# Share of Si replaced by Ge as a control on the volume per atom of Si2As2O (Cmc2_1)

Calculations with PBE+D3 in SIESTA are used to determine the share of Si replaced by Ge at which Si2As2O (Cmc2_1) has a volume per atom of 20.78 Å³, to within 0.08 Å³. It should be kept in mind that the calculations were restricted to 0, 25, 50, 75 and 100 %.

The first run, at 100 %, gives 21.60 Å³. With the extreme setting already giving too high a value, the search can only proceed in one direction. The next run therefore uses 75 %, and the value it gives is 21.21 Å³.

A linear estimate from the last two results places the target near 47 %. We therefore run at 50 %, the closest available setting, and obtain 20.80 Å³. The value falls within the tolerance, and the search stops here, having used three runs.

Taken together, the runs described above are shown in the table that follows, in the order they were completed.

```
share replaced (%)	volume per atom (Å³)
100	21.60
75	21.21
50	20.80
```